## Selection of a crystal with a prescribed effective electron mass from crystals that contain silicon

The question considered is which of 11 crystals that contain silicon reaches an effective electron mass of 0.263 mₑ, with a tolerance of 0.020 mₑ. The effective electron mass is computed candidate by candidate, with LDA in GPAW with local orbitals. The geometries used here were obtained from an earlier relaxation with PBEsol.

The band gap of each candidate is known from earlier calculations and is listed below.

| candidate | band gap (eV) |
|---|---|
| MgAg2SiSe4 (I-4) | 0.9 |
| Si2GeO6 (C2) | 4.7 |
| SiGeN2O (Cm) | 3.8 |
| SiGe2SnO8 (P-1) | 1.5 |
| Si3SnO8 (C2/m) | 3.1 |
| Si2GeSnO8 (P-1) | 2.2 |
| Cd2SiGeO6 (R3) | 1.9 |
| SiGeO4 (Cmmm) | 2.8 |
| ZnCdSiGeO6 (R3) | 2.3 |
| MgAg2SiTe4 (I-4) | 0.7 |
| MgAg2SiS4 (I-4) | 1.6 |

In earlier results for crystals that contain silicon, the effective electron mass was mostly larger when the band gap was larger. This tendency is used to select among the candidates.

The first candidate is Si3SnO8, with an effective electron mass of 0.376 mₑ.

As the result exceeds the target, the next candidate should have a smaller band gap. ZnCdSiGeO6, with 2.3 eV, yields 0.249 mₑ.

The result is close enough to 0.263 mₑ, so this is the crystal that was looked for. The search took two runs.